### Which strain along [001] under uniaxial stress gives GeSnSe2S2 (Pm) the right mean nearest-neighbour distance

Here we're looking for the strain along [001] under uniaxial stress that gives GeSnSe2S2 (Pm) a mean nearest-neighbour distance of 2.5118 Å, within 0.0007 Å. The calculations are done with LDA in CP2K. Keep in mind that the choices are 0, +0.8, +1.6 and +2.4 %. We can't do a run at any other setting.

Our first run is at 0 %, and it comes out at 2.5019 Å.

The value so far is too low, and we know that stretching a crystal usually moves its atoms apart. That points us to +1.6 %, which gives 2.5120 Å.

So we're within the tolerance, and that ends the search.